### Finding a crystal with a target Young's modulus among crystals that contain antimony

This section describes a search among 15 crystals that contain antimony for a Young's modulus of 42.46 GPa, within a tolerance of 3.00 GPa. Each candidate was calculated in turn with SevenNet-l3i5 as implemented in SevenNet 0.13.0.

From earlier calculations, the volume per atom of each candidate is known. We list these values here.

```
candidate	structure	volume per atom (Å³)
Fe3Sb	Cu3Au type	13.63
TiAlSb2	P-4m2	30.95
SrPbSb4O12	P-31m	15.17
In4Sb3P	P-4m2	33.95
In3SbAsP	Pmm2	30.66
Al5InSb2As4	C222	26.94
Ca3SbN	Pm-3m	23.17
HfTa3Mn2Sb2	Pm	18.00
Al5In2Sb7	I-4m2	31.97
GeSb2S4	R-3m	23.67
GaAlSb2	P4/mmm	23.84
TaFeSb	half-Heusler	17.61
Al3SbAs2	C222	26.11
ZnGeSbP	I2_12_12_1	24.49
BiSbTe3	Cc	35.60
```

Among crystals that contain antimony, a larger volume per atom mostly goes with a lower Young's modulus, according to earlier results. This guides which candidate to try next.

1. The first candidate is TaFeSb, whose Young's modulus comes out as 158.92 GPa.
2. Too high a value calls for a larger volume per atom. The next candidate is BiSbTe3, at 35.60 Å³, and it gives 14.16 GPa.
3. Fitting a straight line to the last two results gives a volume per atom of about 32.08 Å³ for the target. The next candidate is Al5In2Sb7 (31.97 Å³), the nearest one remaining, which gives 41.07 GPa.

That matches the target of 42.46 GPa, so this is the crystal sought, found after three runs.